Using PBEsol in GPAW, I went through 10 films that contain tin one at a time to find one with a surface energy of 0.17 J/m², allowing 0.04 J/m². The mean nearest-neighbour distance of each candidate was already known from earlier calculations:

```
candidate	crystal structure	film	mean nearest-neighbour distance (Å)
Mn2CuSn(100)	Ama2	6.4 Å	2.5904
MnSn2(101)	I4/mcm	6.2 Å	2.6550
Na2CdSnTe4(100)	I-42m	4.1 Å	2.9199
HfSnO4(010)	P2_1/c	4.8 Å	1.9787
CuAuSn2(010)	Pnnm	14.6 Å	2.6589
SnF2(001)	P4_12_12	6.2 Å	2.1291
Ag3Sn(100)	Pmmn	7.2 Å	2.9110
Si3SnC4(11-20)	P3m1	4.8 Å	1.8556
SnC(001)	rock salt	7.1 Å	2.3371
SnPb5Se6(010)	C2/m	12.9 Å	2.8511
```

In earlier results for films that contain tin, the surface energy was mostly lower when the mean nearest-neighbour distance was larger, which I used to pick the next candidate.

1. I started with Mn2CuSn(100), which gave 1.46 J/m².
2. The result was above the target, so the next candidate needed a larger mean nearest-neighbour distance. I chose Ag3Sn(100) (2.9110 Å), which gave 0.80 J/m².
3. That was too high, so I took a crystal with a larger mean nearest-neighbour distance next: Na2CdSnTe4(100), with a mean nearest-neighbour distance of 2.9199 Å. It gave 0.19 J/m².

That was within the tolerance of the target, so this crystal was the one I was looking for.